**Which of the crystals that contain calcium has the wanted formation energy?**

The question is which of 12 crystals that contain calcium has a formation energy of -0.65 eV/atom, within 0.10 eV/atom. It is answered by calculating the formation energy of the candidates one by one, with r2SCAN+rVV10 in the unnamed plane-wave code. Before the search is started, the known values of mean nearest-neighbour distance for the candidates are listed, taken from earlier calculations.

```
candidate            mean nearest-neighbour distance (Å)
CaHf2PbO6 (Imm2)                                  2.1453
SrCaCd4Sb4 (C2/m)                                 2.9497
CaZnSi2O6 (C2/c)                                  1.7284
CaHfN2 (I4_1/amd)                                 2.2167
Ca2ZrTiO6 (I4/m)                                  2.0587
CaCo2O4 (Pmmn)                                    1.9457
CaH2 (fluorite)                                   2.3373
Ca3SnO (Pm-3m)                                    2.5979
Ca3Ag3SbAs2 (P-62m)                               2.8635
Ca3CdO4 (P4/mmm)                                  2.3535
CaHf2PbO6 (P4/mmm)                                2.2068
CaHfAl2O6 (R32)                                   1.9258
```

From earlier results it is known that, for crystals that contain calcium, the formation energy is mostly higher when the mean nearest-neighbour distance is larger. This rule, which is limited to crystals that contain calcium, is followed here.

The calculation is first made for CaZnSi2O6, giving -2.93 eV/atom. A larger mean nearest-neighbour distance should bring the value up, so Ca3SnO is chosen, with 2.5979 Å. Its result is -1.85 eV/atom. The value is too low. The next candidate is therefore SrCaCd4Sb4, whose mean nearest-neighbour distance of 2.9497 Å is larger, and -0.60 eV/atom is found for it. The target, -0.65 eV/atom, is met within the tolerance, so the search ends with this crystal after three runs.